At what biaxial strain in the (001) plane does B2SbAs (P-4m2) reach a density of 5.87 g/cm³, within 0.02 g/cm³? I addressed this with a series of r2SCAN calculations in VASP. Calculations can be carried out only at the following settings: -2, -1, 0, +1 and +2 %.

The initial calculation at 0 % resulted in 5.71 g/cm³. It is known that stretching a crystal usually lowers its density. As my value so far was too low, I moved to -1 %, where the calculation gave 5.79 g/cm³. A straight line through the last two runs reaches the target at about -2.0 %. The nearest available setting is -2 %, which gave 5.88 g/cm³. With this value inside the tolerance, I stopped the search after three runs in total.

For reference, I give every run in the following table, in the order in which it was performed.

```
strain (%)  density (g/cm³)
0                      5.71
-1                     5.79
-2                     5.88
```